The target was a change in volume per atom of -2.1 %, within 0.2 %, for Ni3Cu3Sn2 (R3m), to be reached by choosing the pressure. The calculations were done with r2SCAN in VASP. Only 1.5, 3, 4.5 and 6 GPa were available as settings for the runs.

At 6 GPa, the first result was -3.5 %. The value from the first run, made at the edge of the available settings, was too low. This left settings on one side only. 4.5 GPa came next and gave -2.7 %. A linear estimate from the last two runs put the target at about 3.4 GPa, so the next run was at 3 GPa, the closest setting available. It gave -1.8 %. No setting met the target. The target of -2.1 % lay between the results for the neighbouring settings 3 GPa and 4.5 GPa, but neither result was within the tolerance. The closest was 3 GPa, with -1.8 %. A straight line between the two results reaches the target at about 3.5 GPa.